This section reports on a search among 10 films that contain lanthanum for one with a band gap of 3.675 eV, with a tolerance of 0.200 eV. Each candidate is calculated in turn with WC in SIESTA.

For each candidate, the mean nearest-neighbour distance has been determined in earlier calculations. These values are as follows.

```
candidate        crystal structure                    film  mean nearest-neighbour distance (Å)
LaRhGe3(100)                  I4mm                   8.8 Å                               2.5849
La3B3S2O7(010)                   –   8 Å, S at the surface                               1.6449
LaNbO4(001)                 I4_1/a                  11.5 Å                               1.9621
La3B3Se2O7(010)                  –  8 Å, Se at the surface                               1.6608
LaBO3(010)                       –   8 Å, O at the surface                               1.5779
La2Sb(100)                  I4/mmm                   9.1 Å                               3.2517
La4Y2O9(100)                  C2/m                  13.5 Å                               2.2807
LaOF(11-20)                   R-3m                   4.0 Å                               2.2893
LaVO4(100)                I4_1/amd                  11.3 Å                               1.8342
LaY2(0001)                       –   9 Å, Y at the surface                               3.4878
```

Among films that contain lanthanum, earlier results indicate that a larger mean nearest-neighbour distance mostly goes with a smaller band gap. The selection of candidates is guided accordingly.

The first candidate is La3B3Se2O7(010), whose band gap comes out as 1.644 eV. The last result is too low, so a crystal with a smaller mean nearest-neighbour distance was taken next: LaBO3(010), with a mean nearest-neighbour distance of 1.5779 Å. It gave 3.801 eV. This identifies the crystal sought, and no further candidates need to be examined.